Task: among 12 films that contain selenium, find one with an ionisation energy of 5.09 eV ± 0.08 eV. Each candidate is calculated separately with r2SCAN in VASP.

For every candidate, the mean nearest-neighbour distance is already available from previous calculations and is listed below.

| candidate | crystal structure | film | mean nearest-neighbour distance (Å) |
|---|---|---|---|
| Pb3Se2S(001) | Immm | 19.2 Å | 2.95 |
| BaSe(110) | rock salt | 6.9 Å | 3.25 |
| InCuSeS(010) | Cc | 4.0 Å | 2.34 |
| Pb5Se2S3(11-20) | R-3m | 6.3 Å | 2.76 |
| Mg2SeS(100) | Pmmn | 9.4 Å | 2.54 |
| Be4CdSe2S3(11-20) | R3m | 7.2 Å | 2.12 |
| HgSe(110) | zinc blende | 4.3 Å | 2.59 |
| CdPbSeS(11-20) | P3m1 | 8.1 Å | 2.63 |
| MgSe(001) | rock salt | 8.2 Å | 2.67 |
| Ge6TeSe5(010) | Cm | 11.9 Å | 2.53 |
| Cd4TeSeS2(010) | Cm | 8.6 Å | 2.55 |
| Mg3Se2S(11-20) | P3m1 | 8.3 Å | 2.45 |

The mean nearest-neighbour distance serves as a guide here, since earlier results for films that contain selenium show that a larger mean nearest-neighbour distance mostly comes with a lower ionisation energy.

The first candidate is BaSe(110), with an ionisation energy of 3.65 eV.

Too low, so next comes a crystal with a smaller mean nearest-neighbour distance: Pb5Se2S3(11-20), at 2.76 Å. It gives 4.31 eV.

A straight line through the last two results gives a target mean nearest-neighbour distance of about 2.18 Å. Be4CdSe2S3(11-20), at 2.12 Å, is the closest one left and yields 6.29 eV.

Linear estimate: mean nearest-neighbour distance ≈ 2.51 Å. Closest remaining candidate: Ge6TeSe5(010), at 2.53 Å. Result: 5.13 eV.

That is the crystal sought. Search complete after four runs.